**Locating a crystal with a given ionisation energy among films that contain tellurium**

Among 10 films that contain tellurium, the one with an ionisation energy of 5.599 eV, within 0.080 eV, is sought. The ionisation energy is calculated for one candidate at a time, with HSE06@PBE in GPAW. Before these calculations, the structures had been relaxed with PBEsol. Earlier work provides band gap for each candidate, as listed in the following table.

```
candidate         crystal structure                    film  band gap (eV)
Pb5TeSe4(110)                  C2/m                   8.2 Å            1.4
Ge3Sn2Te3S2(010)                 Cm                   6.2 Å            0.6
GaInTe5(100)                    I-4                  11.9 Å            1.7
BeTe(110)               zinc blende                  13.9 Å            2.2
Sn2TeS(010)                      Cm                   8.5 Å            1.1
Zn2TeSe(100)                 Pmn2_1                   4.1 Å            3.6
ZnGa2TeS3(101)                    –  9 Å, Te at the surface            2.4
Si2Te3O10(001)                    –  9 Å, Si at the surface            4.9
Ge2TeS(11-20)                   R3m                   6.0 Å            1.0
Mg3TeSeS(11-20)                P3m1                   4.2 Å            3.8
```

Earlier results for films that contain tellurium show that those with a larger band gap mostly have a higher ionisation energy. This is used to guide the choice.

1. The first candidate is Pb5TeSe4(110). Its ionisation energy comes out as 4.889 eV.
2. Too low a value is found. Next comes BeTe(110), whose band gap is larger, at 2.2 eV. The result is 5.570 eV.

This crystal meets the requirement. The search is finished after two runs.